## Share of P replaced by N as a control on the density of Ga4AsP3 (Amm2)

The aim here is to find the share of P replaced by N at which Ga4AsP3 (Amm2) attains a density of 4.3 g/cm³, to within 0.1 g/cm³. The density is computed with MACE-MPA-0 in MACE. No settings other than 0, 33.3, 66.7, 83.3 and 100 % were considered in the runs.

The search opens with a run at 83.3 %, which gives 5.4 g/cm³.

This is too high, and a single run does not show which way to go, so a second run is made at 100 %. It gives 5.7 g/cm³.

From a linear estimate based on the last two runs, the target should lie near 22 %. A run at the nearest available setting, 33.3 %, gives 4.7 g/cm³.

Fitting a straight line to the last two results gives an estimate of about 7 %. The nearest available choice is 0 %, where the calculation returns 4.3 g/cm³.

With the result now inside the tolerance, the search ends. It required four runs in all.